We want the thickness of a film with (0001) faces at which SiO2 (P3_221) has a minimum direct gap of 3.67 eV. A tolerance of 0.01 eV is allowed. The runs use PBEsol in SIESTA. Only 5.4, 9.1, 12.7 and 16.3 Å can be used as settings.

The search begins at 16.3 Å, where the value is 3.95 eV. The first run used the setting at one end of the range, and its value came out too high. Only settings on one side remain, so 12.7 Å is next. It gives 3.91 eV. The direction is right, so we keep going. At 5.4 Å, the result is 3.67 eV. Close enough. The search stops after three runs.